Adjustment of biaxial strain in its plane to obtain a prescribed mean nearest-neighbour distance for BiSbTe2S (single layer)

It is to be determined at which biaxial strain in its plane the mean nearest-neighbour distance of BiSbTe2S (single layer) reaches 3.028 Å, within 0.001 Å. This is answered by calculations with revPBE in SIESTA. No setting other than -1, -0.5, 0, +0.5 and +1 % can be used in a run.

The search is started at +0.5 %, where 3.024 Å is found.

The value obtained so far is too low. Since stretching a crystal usually moves its atoms apart, the next run is made with +1 %, which gives 3.028 Å.

The target is thereby met within the tolerance, so no further runs are made.